Locating the biaxial strain in the (010) plane at which HfTi3O8 (Cmmm) attains a prescribed density

Calculations with PBE in CP2K are used to determine the biaxial strain in the (010) plane at which HfTi3O8 (Cmmm) attains a density of 5.66 g/cm³, to within 0.01 g/cm³. At our disposal are runs at the settings -1.5, -0.75, 0, +0.75 and +1.5 % and at no others, and it is within this set that the answer has to be found.

Starting at 0 %, one obtains 5.58 g/cm³. It is known that stretching a crystal usually lowers its density. With the current value too low, this fixes the side on which the search must continue, and the run with −1.5 % returned 5.73 g/cm³. Taking the last two results as lying on a straight line gives an estimate of about −0.80 % for the target. The closest setting available is −0.75 %, where the calculation gives 5.66 g/cm³. This lies within the tolerance, and the search ends here.

The table below summarises the full sequence of runs just described, from the first to the last.

| strain (%) | density (g/cm³) |
|---|---|
| 0 | 5.58 |
| −1.5 | 5.73 |
| −0.75 | 5.66 |